# Locating the strain along [100] under uniaxial stress at which ZrHfSiGeO8 (I-4) reached the desired minimum direct gap

The search concerned ZrHfSiGeO8 (I-4): at which strain along [100] under uniaxial stress would its minimum direct gap be 4.058 eV, within 0.007 eV? It was carried out with PBE in VASP 6.6.1. Only the settings 0, +0.75, +1.5 and +2.25 % were open to calculation.

The first run, at 0 %, gave 4.194 eV.
The first run used the extreme setting at one end of the available range, and its value was already too high. Only settings on one side of it could therefore bring the value down, and the next run used +0.75 %, which gave 4.156 eV.
A linear estimate from the last two runs placed the target near +2.68 %. The run was made at the nearest available setting, +2.25 %, and gave 4.063 eV.
It fell within the tolerance, so the search stopped at this point.